Which of the crystals of space group Pm has the wanted formation energy

I want to find, among 13 crystals of space group Pm, one with a formation energy of -1.44 eV/atom within 0.05 eV/atom. Each candidate is calculated separately with PBE in Quantum ESPRESSO. Below is the mean atomic mass of every candidate, known before the search.

| candidate | mean atomic mass (u) |
|---|---|
| GeSn3C2 | 75.46 |
| NiPt3Si4 | 94.53 |
| Ti4Pd3PtSi8 | 58.16 |
| GaIn5Sb6 | 114.53 |
| Nb3AlGa2N8 | 39.80 |
| HfTi5C3N3 | 41.32 |
| Zn3Cd3Te2Se2S2 | 84.22 |
| Zn7HgSe7S | 77.69 |
| Al4GaInN6 | 31.38 |
| PdPt2RuSi4 | 88.75 |
| Al4Ga4AsN7 | 34.99 |
| CrInH2O4 | 29.10 |
| NiPt3Si2Ge2 | 105.67 |

Among crystals of space group Pm, a higher mean atomic mass has mostly gone with a higher formation energy in earlier results, and this guides my choice.

My first choice is HfTi5C3N3, which gives -1.33 eV/atom. The result is above the target. Next I try Al4Ga4AsN7, whose mean atomic mass is lower (34.99 u), and obtain -0.63 eV/atom. The value for Al4Ga4AsN7 moved the wrong way. The mean atomic mass is clearly not the only thing that counts, and I continue. To bring the value down I need a lower mean atomic mass, so I calculate CrInH2O4 (29.10 u) and find -1.47 eV/atom. That matches the target of -1.44 eV/atom within the tolerance, so I stop here.